Which of 17 crystals that contain gallium has an effective electron mass of 0.36 mₑ, within 0.02 mₑ? We calculate the effective electron mass one candidate at a time with PBEsol+D3 in GPAW 26.7.0. Earlier calculations give the band gap of each candidate:

| candidate | structure | band gap (eV) |
|---|---|---|
| AlGa2As3 | Cc | 0.985 |
| GaIn2P3 | Imm2 | 0.902 |
| LiGaS2 | R3m | 1.141 |
| GaB3N4 | P-43m | 3.585 |
| Ga3AsP2 | P3m1 | 1.218 |
| Al2Ga4As3P3 | P1 | 1.272 |
| Al2Ga4As5P | P1 | 1.081 |
| Li3Al2GaS6 | C2 | 1.552 |
| Ga3AsP2 | Cm | 1.016 |
| GaInSe2 | P-3m1 | 0.417 |
| Ga2PBr | R3m | 1.013 |
| GaB5P6 | P31m | 0.806 |
| GaBP2 | Cm | 0.796 |
| Ga4SeS3 | P3m1 | 1.218 |
| GaInS2 | R3m | 0.915 |
| Ga3AlAs4 | P3m1 | 0.664 |
| Ga2SeS | P6_3mc | 1.089 |

For crystals that contain gallium, earlier results link a larger band gap mostly to a larger effective electron mass. This guides the selection. First, Ga4SeS3 is calculated: 0.52 mₑ. Too high. A smaller band gap is needed, so GaInSe2 (band gap 0.417 eV) is calculated, giving 0.08 mₑ. From a straight line through the last two points, the target lies at a band gap near 0.927 eV. We calculate GaInS2 (0.915 eV) and obtain 0.15 mₑ. Too low. A larger band gap is needed, so LiGaS2 (band gap 1.141 eV) is calculated, giving 0.35 mₑ. With this result, the crystal matching 0.36 mₑ is found.